The density of SrCaNCl (R3m) is to be brought to 3.597 g/cm³ (tolerance 0.010 g/cm³) by varying the biaxial strain in the (0001) plane. Each run uses PET-OMAD-S in UPET. Settings that can be run are limited to 0, +1.2, +2.4 and +3.6 %.

Run 1, at +3.6 %, gives 3.446 g/cm³.
Value too low at this point. Because stretching a crystal usually lowers its density, the correction points toward +1.2 %. Run at +1.2 %: 3.561 g/cm³.
From a linear estimate through the last two points, the target lies at about +0.4 %. The nearest setting available is 0 %, which gives 3.620 g/cm³.
0 % and +1.2 % are adjacent settings. The target 3.597 g/cm³ lies between their results, but neither is within tolerance. Closest: 0 %, with 3.620 g/cm³. Linear interpolation between the two reaches the target at about +0.5 %.